Target: an effective electron mass of 0.041 mₑ, within 0.010 mₑ, among 10 crystals that contain antimony. Candidates are calculated one at a time with r2SCAN in GPAW. Structures: relaxed with PBEsol prior to these calculations.

For each candidate, the band gap is already available from earlier calculations. Values are listed below.

\begin{tabular}{lrr}
\hline
candidate & structure & band gap (eV) \\
\hline
Al2SbAs & P3m1 & 0.779 \\
Na2BiSbO6 & R3 & 1.089 \\
Al2GaInSb2As2 & Pm & 0.542 \\
B12SbP & R3m & 2.805 \\
In7SbAs2P4 & Cm & 0.329 \\
AlGa7Sb3As5 & Pm & 0.589 \\
AlGa2Sb3 & I-4m2 & 0.839 \\
B6Sb & R-3m & 2.286 \\
AlGa7SbAs5P2 & Pm & 0.734 \\
AlGaIn2Sb4 & I-42m & 0.594 \\
\hline
\end{tabular}

Guide for the choice: in earlier results on crystals that contain antimony, those with a larger band gap mostly had a larger effective electron mass. Starting with AlGa7SbAs5P2, the calculation gives 0.090 mₑ. A candidate with a smaller band gap should bring the value down. The next one is Al2GaInSb2As2, whose band gap is 0.542 eV, and it gives 0.078 mₑ. Above target. In7SbAs2P4, whose band gap is smaller at 0.329 eV, gives 0.040 mₑ. This is the crystal that was sought. The search ends.